Finding the share of Mo replaced by Cr that gives FeCoMo4B4 (P4/m) a target maximum atomic spin moment

The maximum atomic spin moment of FeCoMo4B4 (P4/m) depends on the share of Mo replaced by Cr, and the task is to find the setting at which it equals 1.796 μB within 0.020 μB. All calculations use PBE in VASP. For this question, the available settings are 0, 25, 50, 75 and 100 %. Runs at any setting in between cannot be made.

The first calculation, at 25 %, gives 1.751 μB. Because the result is too low and a single run cannot reveal the direction to take, a further calculation follows at 50 %. It gives 1.681 μB. By a linear estimate from the two most recent runs, the target lies at about 9 %. The calculation at the nearest available setting, 0 %, gives 1.829 μB. Since the target of 1.796 μB falls between the results for 0 % and 25 %, and these are neighbouring settings, no setting in between is available to try. Neither result is within the tolerance, so the search stops here. The better of the two is 0 %, with 1.829 μB, and interpolating linearly gives about 11 % as the point where the target would be met.